Screening crystals that contain magnesium for a target formation energy

This search covers 13 crystals that contain magnesium. The target formation energy is -1.52 eV/atom, within 0.06 eV/atom. Candidates are calculated one after the other with PBEsol in Quantum ESPRESSO.

For each candidate, earlier calculations provide the volume per atom. These values are listed below.

| candidate | structure | volume per atom (Å³) |
|---|---|---|
| Mg2ZnS3 | P-3m1 | 16.84 |
| MgCoO2 | P3m1 | 11.36 |
| MgCdAuSn | F-43m | 20.59 |
| Mg3Zn2CdTe6 | P3m1 | 31.67 |
| MgCuO2 | P-4m2 | 10.62 |
| MgHgS2 | R-3m | 23.83 |
| Mg4InSb | R-3m | 25.79 |
| MgPd | CsCl type | 15.46 |
| LiMg7 | Im-3m | 21.93 |
| Mg3P2 | Pn-3m | 21.40 |
| MgZnCdO3 | P-3m1 | 10.66 |
| MgZn2Se2S | I-4m2 | 22.38 |
| Mg2AsI | R3m | 31.19 |

For crystals that contain magnesium, earlier results link volume per atom and formation energy. A larger volume per atom mostly comes with a higher formation energy. The choice below follows this.

Mg3Zn2CdTe6 is calculated first. The formation energy is -0.58 eV/atom.

The last result is too high, so the search moves to a smaller volume per atom. MgCdAuSn (20.59 Å³) gives -0.11 eV/atom.

This step went away from the target, although the rule of thumb said otherwise. So the volume per atom does not explain everything. MgCdAuSn is set aside, and the search continues. Since the value is too high, we try MgCuO2, which has a smaller volume per atom (10.62 Å³). It gives -1.52 eV/atom.

This is the crystal we were looking for. No further candidate is needed.